# Searching crystals that contain scandium for a target maximum zone-centre phonon frequency without LO shift

The question here is which of 8 crystals that contain scandium has a maximum zone-centre phonon frequency without LO shift of 667 cm⁻¹, to within 20 cm⁻¹. We calculate the maximum zone-centre phonon frequency without LO shift for one candidate at a time with LDA in CP2K 2026.2. The table below gives the mean atomic mass of each candidate, which is already known.

| candidate | mean atomic mass (u) |
|---|---|
| ScAl2GaN4 (P3m1) | 28 |
| ScInGeTe4 (R3m) | 106 |
| ScBSe3 (I-4m2) | 59 |
| ScInN2 (R-3m) | 47 |
| ScAl2InN4 (I-4) | 34 |
| ScInO3 (P6_3/mmc) | 42 |
| Sc2Se3 (R-3m) | 65 |
| ScInN2 (P4/mmm) | 47 |

Previous results for crystals that contain scandium point to a trend: a higher mean atomic mass mostly comes with a lower maximum zone-centre phonon frequency without LO shift. The search follows this trend.

Starting with ScInN2 (R-3m), the result is 594 cm⁻¹.

Since the value is too low, a crystal with a lower mean atomic mass comes next. That is ScAl2InN4, at 34 u, and it yields 685 cm⁻¹.

This is the crystal we were looking for, so the search ends here.